At which biaxial strain in the (0001) plane does the net spin moment per atom of MnTe (NiAs type) reach 1.031 μB, within 0.010 μB? Calculations with WC in FLEUR answer this. Structure relaxation was done separately, with LDA. Each run must use one of the following settings: -1.2, 0, +1.2 and +2.4 %.

The search starts at 0 % with a result of 0.944 μB. To find the direction from a result that is too low, a second run is made at +1.2 %, giving 1.027 μB. The result lies within the tolerance of the target, and the search stops after two runs.